Using GFN1-xTB in tblite 0.8.0, I search for the strain along [001] under uniaxial stress that gives TiN (rock salt) a uniaxial stress of 3.21 GPa, with a tolerance of 0.80 GPa. The workflow only runs at a fixed set of settings, so I can choose among -3, -1.5, +1.5 and +3 % and no other values.

My first run is at −1.5 % and gives −4.15 GPa.

The value so far is too low. Since more stretching needs more tensile stress, I moved to +3 %, which gave 7.15 GPa.

From the last two runs, a linear estimate gives roughly +1.4 %. I use +1.5 %, as close as the settings allow, and get 3.76 GPa.

With that, the target is met and no further runs are needed.